Our question concerns Ti8N5 (P-4m2): for which biaxial strain in the (100) plane is its mean nearest-neighbour distance equal to 2.0335 Å, within a tolerance of 0.0010 Å? We answer it by calculation, using UPET with PET-MAD-S 1.6. The available settings are limited to -1.5, -0.75, 0, +0.75 and +1.5 %, and the answer must be sought among these.

We begin at +1.5 % and obtain 2.0629 Å. The current value is too high. From physics we expect the following: stretching a crystal usually moves its atoms apart. Following this, we continue with +0.75 % and obtain 2.0584 Å. We are still short of the target, although the direction is right. We therefore proceed to 0 % and find 2.0524 Å. The last two runs define a straight line, which crosses the target at approximately -2.36 %. At the nearest available setting, -1.5 %, we obtain 2.0330 Å. This is within the tolerance of the target, so the search ends here after four runs.